The task was to find the thickness of a film with (110) faces that brought the band gap of CdO (zinc blende) to 0.60 eV, within 0.02 eV. Each run was a PBEsol calculation done in GPAW. We could only run calculations at 5.4, 7.2, 9 and 10.7 Å, so we limited the search to these settings.

The first run, at 10.7 Å, gave 0.42 eV. We had started at one end of the range, and the result there was already too low. Because no setting lay further out on that side, the search could only continue in the other direction. The next run used 9 Å and returned 0.49 eV. We had moved the right way but not far enough. The next run, further on at 7.2 Å, gave 0.61 eV. The value lay within the tolerance, and the search was complete after three runs.